The task is to find the biaxial strain in the (001) plane that brings the density of NbCoSn (half-Heusler) to 8.569 g/cm³. A deviation of up to 0.020 g/cm³ is accepted. We use PBE in Quantum ESPRESSO 7.5. We can compute results at -1.5, -0.75, 0, +0.75 and +1.5 %, and at no other setting.

First, a run at 0 %. It gives 8.468 g/cm³. A value that is too low calls for a change of setting. Since stretching a crystal usually lowers its density, the change went toward −1.5 %. This gave 8.644 g/cm³. By a linear estimate from the last two runs, the target lies near −0.86 %. The closest setting is −0.75 %. Its result is 8.556 g/cm³. This matches the target within the tolerance, so the search ends after three runs.